## Among crystals of space group I4mm: a crystal with a specified formation energy

Calculations with PBEsol in VASP 6.6.1 are run on one candidate at a time to find which of 12 crystals of space group I4mm has a formation energy of -1.27 eV/atom, within 0.05 eV/atom. Earlier calculations give the following mean nearest-neighbour distance for each candidate.

```
candidate	mean nearest-neighbour distance (Å)
CsKMnF4	2.2985
Cu2AuPdSn2	2.6488
HfTa2Nb2N5	2.1803
LuScInN3	2.2656
NaIrSi3	2.5085
SrZnOsO4	1.9877
BaAu2AsP	2.6388
Y2Sc2InN5	2.2681
Rb2InAgBr5Cl	2.8622
BaFe2SbP	2.4683
Al8CoPtRh4Ru2	2.5454
SmInRh2Bi	2.7648
```

For crystals of space group I4mm, earlier data link a larger mean nearest-neighbour distance to a higher formation energy in most cases, and this steers the selection.

Starting with Cu2AuPdSn2, the calculated formation energy is -0.21 eV/atom. As the value is above the target, LuScInN3 is chosen next for its smaller mean nearest-neighbour distance of 2.2656 Å. It yields -1.26 eV/atom. The search ends with this crystal, which meets the target after two runs.